Among 15 crystals that contain aluminium, we want one whose formation energy is −0.74 eV/atom, within 0.04 eV/atom. The formation energy comes from r2SCAN calculations in the unnamed code, one crystal at a time.

For each candidate, the volume per atom is known from earlier work. Here are the values.

| candidate | volume per atom (Å³) |
|---|---|
| Al7As5P2 (R3m) | 22.190 |
| Al3Ni2Pt (P4/mmm) | 12.647 |
| Al2InAs2P (P3m1) | 23.804 |
| Al3NiCuRu (Amm2) | 13.030 |
| Al2InN3 (P3m1) | 12.057 |
| Sc2Al2Ga2InN7 (Imm2) | 10.223 |
| NbAl2Ir (I-4m2) | 15.286 |
| Al4PN3 (P-43m) | 12.599 |
| Al2GaN3 (Cmc2_1) | 10.727 |
| Mg2AlCuTe4 (I-42m) | 30.498 |
| AlGa2In3Sb6 (C222) | 32.016 |
| TaNbAl6 (C2/m) | 15.698 |
| AlGa2InP4 (Amm2) | 21.608 |
| Al2CoNi5 (I4/mmm) | 11.060 |
| LaLu3Al4O12 (Im-3m) | 10.037 |

Among crystals that contain aluminium, the formation energy is mostly higher where the volume per atom is larger. This is known from earlier results. We choose candidates with it in mind.

For NbAl2Ir, the first candidate, the formation energy is −0.53 eV/atom. This is too high. So we pick a crystal with a smaller volume per atom: Al3Ni2Pt, with 12.647 Å³. It gives −0.77 eV/atom. This value is close enough to −0.74 eV/atom. We have found our crystal.